Calculations with PET-OMat-S in UPET search 11 crystals of two elements for a Young's modulus of 139 GPa, within 5 GPa. One candidate is calculated at a time. The mean nearest-neighbour distance of every candidate is known from earlier calculations. It is listed in the following table.

```
candidate,mean nearest-neighbour distance (Å)
YAl2 (cubic Laves),2.9451
CoO (rock salt),2.1447
NiPd (WC type),2.6294
CoCu (Cm),2.4538
BaS (rock salt),3.2289
HfSe2 (Pca2_1),2.6548
Mn2Ni (I4/mmm),2.4850
ScCo (CsCl type),2.7027
Mg3Sb2 (P-3m1),2.9048
IrAs3 (Im-3),2.4775
Nb5W3 (Cmm2),2.7862
```

Among crystals of two elements, a larger mean nearest-neighbour distance mostly goes with a lower Young's modulus, according to earlier results. The search made use of this.

1. The first calculation, for CoO, gives 181 GPa.
2. The value is too high. The search moves to a larger mean nearest-neighbour distance. CoCu, with 2.4538 Å, gives 178 GPa.
3. This lies above the target. A larger mean nearest-neighbour distance is needed. ScCo has 2.7027 Å and gives 140 GPa.

This crystal is the one sought. The search needed three runs in total.